For LaYAl2O6 (Imm2), the biaxial strain in the (001) plane is to be found at which the minimum direct gap comes to 4.14 eV, with a tolerance of 0.01 eV. The runs are done with LDA in GPAW 26.7.0. The calculations were done on structures that had previously been relaxed with PBE. The runs are restricted to 0, +0.5, +1 and +1.5 %.

The first run is made at +0.5 %, and 4.11 eV is obtained. Too low a value is found, but one run does not show the direction. A second run at +1.5 % gives 4.17 eV.

The last two runs are joined by a straight line, which meets the target at about +1.00 %. The nearest setting, +1 %, gives 4.14 eV. This result is accepted, as it falls within the tolerance of the target. The search required three runs.